Among 14 crystals of space group Pmmm that contain nickel, we seek one whose longitudinal speed of sound is 4.914 km/s, within 0.030 km/s. Calculations with EAM in LAMMPS 22 Jul 2025 check the candidates one at a time.

For each candidate, the mean nearest-neighbour distance comes from earlier calculations. They are listed here.

```
candidate,mean nearest-neighbour distance (Å)
Ni3Pd,2.5086
AlCoNiPt,2.6201
CoNiPdPt,2.6078
FeCoNiPd,2.5898
Fe2CoNi4Pt,2.4979
Fe2CoNi,2.5094
Fe7Ni,2.4471
CoNi4PdPt2,2.5270
FeCoNiPt,2.5443
Ni3Au,2.5322
Fe3Ni8Pt,2.4926
Fe3Co3Ni2,2.5087
Fe2Ni5Pd,2.5038
Co3Ni7PdPt,2.4916
```

Among crystals of space group Pmmm that contain nickel, a larger mean nearest-neighbour distance mostly goes with a lower longitudinal speed of sound, according to earlier results. The search uses this to pick the next candidate.

1. The first candidate is AlCoNiPt. Its longitudinal speed of sound comes out at 4.504 km/s.
2. That falls short. Next is FeCoNiPd, whose mean nearest-neighbour distance is smaller at 2.5898 Å. The calculation yields 4.888 km/s.

This crystal is the one that was sought, and the search stops.